For Zr2HfTiO8 (C222), the strain along [001] under uniaxial stress is changed until the minimum optical phonon frequency comes to 93.9 cm⁻¹, within 0.5 cm⁻¹. Method: r2SCAN. Program: the unnamed code. Runs are available only at -1.6, -0.8, 0, +0.8 and +1.6 %.

The search starts at 0 %. The result is 96.1 cm⁻¹. That is too high. One run does not show which way to go. A second run is made at -0.8 %. It gives 93.6 cm⁻¹. This is within the tolerance. The search ends. An interpolation between the runs puts exactly 93.9 cm⁻¹ at about -0.704 %.